For Si4SnC5 (R3m), we search for the pressure that brings the volume per atom to 11.39 Å³ within 0.03 Å³. Each run is a GFN1-xTB calculation in tblite 0.8.0. The choice is limited to 0, 3, 6, 9 and 12 GPa. Runs at other settings are not possible.

At 0 GPa, the first calculation gives 11.65 Å³. The result so far is too high, and pressure lowers the volume per atom. On that basis the search continues with 6 GPa, which returns 11.33 Å³. The runs at 0 GPa and 6 GPa fall on either side of the target. We therefore run at 3 GPa, between them, and get 11.48 Å³. Neither 3 GPa nor 6 GPa gives a result within the tolerance, although the target of 11.39 Å³ lies between them and they are adjacent among the available settings. The closer of the two is 6 GPa, with 11.33 Å³. Drawing a straight line between their results gives an estimate of about 4.8 GPa for the target.